Which pressure gives ZnSiN2 (R3m) the mean nearest-neighbour distance we want?

Using r2SCAN in the unnamed plane-wave code, I look for the pressure at which the mean nearest-neighbour distance of ZnSiN2 (R3m) equals 1.753 Å, within 0.001 Å. Keep in mind that the calculations cover just 0, 5, 10 and 15 GPa. Values in between were not computed.

Starting at 0 GPa, I obtain 1.773 Å. The value so far is too high. Since pressure usually brings the atoms closer together, I know which side to search on, and I try 5 GPa next. It gives 1.763 Å.

By a straight line through the two most recent points, the target lies at about 10.0 GPa. At 10 GPa, the closest setting I can use, I get 1.753 Å. This is within the tolerance of the target, so I stop here after three runs.